Selecting among crystals that contain sulfur by maximum zone-centre phonon frequency without LO shift

Out of 14 crystals that contain sulfur, one with a maximum zone-centre phonon frequency without LO shift of 320.88 cm⁻¹ is wanted, within 10.00 cm⁻¹. The maximum zone-centre phonon frequency without LO shift of each candidate is calculated separately, with LDA in SIESTA.

Previous calculations provide the volume per atom for all candidates, summarised here.

| candidate | structure | volume per atom (Å³) |
|---|---|---|
| TiSnSe3S | Cm | 22.482 |
| Pb8Se7S | Pmmm | 27.799 |
| PtSnS4 | C2/m | 19.658 |
| Ca3SnS | Pm-3m | 27.660 |
| HfPtSe3S | Pm | 20.839 |
| Ga2CS | P3m1 | 15.617 |
| MgHg2S3 | P3m1 | 24.186 |
| MoS2 | P6_3/mmc | 16.932 |
| BaSnSO6 | F-43m | 12.201 |
| In4Se3S | P3m1 | 27.613 |
| Tl4SnS4 | P-43m | 27.503 |
| InSbS3 | R3m | 22.199 |
| In2SeS2 | P-3m1 | 25.698 |
| Al2CuAsS2 | I-4m2 | 19.245 |

Earlier results for crystals that contain sulfur show that those with a larger volume per atom mostly have a lower maximum zone-centre phonon frequency without LO shift. This guides the choice of candidates. The search begins with In2SeS2. Its maximum zone-centre phonon frequency without LO shift is 275.66 cm⁻¹. That is too low. A candidate with a smaller volume per atom is needed, so TiSnSe3S (22.482 Å³) comes next and gives 324.73 cm⁻¹. This is the crystal the search was looking for.